Searching crystals of space group I4/mmm for a crystal with a given net spin moment per atom

Among 8 crystals of space group I4/mmm, the search looks for one with a net spin moment per atom of 1.282 μB, within 0.040 μB. Each candidate is calculated separately with r2SCAN in the unnamed code. Before these calculations, all structures had been relaxed with PBEsol.

The following table lists the density of states near the Fermi level for each candidate, taken from earlier calculations.

```
candidate  DOS within 0.2 eV of the Fermi level (states/eV per atom)
BaCo2As2                                                       0.623
SmMn2Si2                                                       1.317
Nb4CrN5                                                        0.410
MnGaNi2                                                        0.375
KFe2As2                                                        0.569
FeNi3                                                          0.850
Co2NiMo2                                                       0.831
Sr2VO4                                                         0.284
```

The choice of candidate follows a trend from earlier results for crystals of space group I4/mmm: where the density of states near the Fermi level is higher, the net spin moment per atom is mostly larger as well. The first candidate is Co2NiMo2, with a net spin moment per atom of 0.678 μB. Since the value is below the target, a crystal with a higher density of states near the Fermi level is chosen next. This is SmMn2Si2, at 1.317 states/eV per atom, and it gives 1.990 μB. Too high. The next candidate, FeNi3, has a lower density of states near the Fermi level of 0.850 states/eV per atom and gives 1.257 μB. With this value inside the tolerance, the crystal is the one sought, and the workflow finishes after three runs.